The task is to identify, from 13 crystals that contain germanium, a crystal whose band gap equals 0.664 eV within 0.040 eV. I proceed candidate by candidate, calculating the band gap with optB88-vdW in SIESTA 5.4.2. The atomic positions and cell shapes are those obtained by an earlier relaxation with rev-vdW-DF2. The candidates and their known mean atomic masses are as follows.

```
candidate   structure  mean atomic mass (u)
GaGeSbTe4         R3m                 110.6
ScGe2SbS5        P3m1                  52.5
Sc2Ge2Se5       P-3m1                  70.0
Ge4Te3S            Pm                  88.2
Sc2GeTe3Se        R3m                  89.2
GeBiSbTe4         R3m                 130.5
Ge2Sb2Se5       P-3m1                  87.1
GeSe              R3m                  75.8
Ge4Se3S        Pmc2_1                  69.9
Ge2SeS         P2_1/m                  64.1
GeSnSeS        P2_1/m                  75.6
Sc2Ge2Te5       P-3m1                  97.0
Ge2PbC           P3m1                  91.1
```

In earlier results for crystals that contain germanium, the mean atomic mass and the band gap have mostly moved in opposite directions, a higher mean atomic mass going with a smaller band gap. I follow this trend in picking the next candidate. For GeSe, the first candidate, I obtain 0.576 eV. Since the value falls short of the target, the next candidate should have a lower mean atomic mass. I chose Sc2Ge2Se5 (70.0 u) and obtained 0.958 eV. The straight line through the previous two points meets the target at a mean atomic mass near 74.5 u. I chose GeSnSeS, at 75.6 u, as the nearest remaining candidate and found 0.655 eV. That matches the target of 0.664 eV, and the search among the crystals is complete.